This problem asks for the biaxial strain in its plane that brings the work function of WTe2 (single layer) to 4.313 eV, within 0.010 eV. Each run is a PBEsol calculation in VASP. A run may be performed at each of the settings -1.5, -0.75, 0, +0.75 and +1.5 %, but at no other setting.

The search begins at +0.75 %, where the result is 4.486 eV. The value is too high, and with only one run the direction is undetermined. The second run, at 0 %, gives 4.432 eV. A linear estimate from the last two results places the target at about -1.65 %. The closest setting available, -1.5 %, gives 4.309 eV. This is within the tolerance, and the search ends here.